This part looks for the biaxial strain in the (001) plane that gives ZnCdSeS (Pmm2) a strain normal to the plane of −0.7 %, within 0.2 %. All runs use Stillinger-Weber in LAMMPS. The workflow supports runs at -1.6, -0.8, +0.8 and +1.6 % and at no other settings.

The first run, at −0.8 %, gives 0.7 %. With the value too high at this point, the physics helps: a crystal that is stretched in a plane usually gets thinner across it. Following that, the next setting is +1.6 %, which gave −1.5 %. A linear estimate based on the last two runs gives about +0.73 %. The closest available choice is +0.8 %, which yields −0.7 %. That is within the tolerance, so the search stops here.

All of the runs mentioned above are gathered in the following table, in the order they were made.

\begin{tabular}{lr}
\hline
strain (\%) & normal strain (\%) \\
\hline
-0.8 & 0.7 \\
1.6 & -1.5 \\
0.8 & -0.7 \\
\hline
\end{tabular}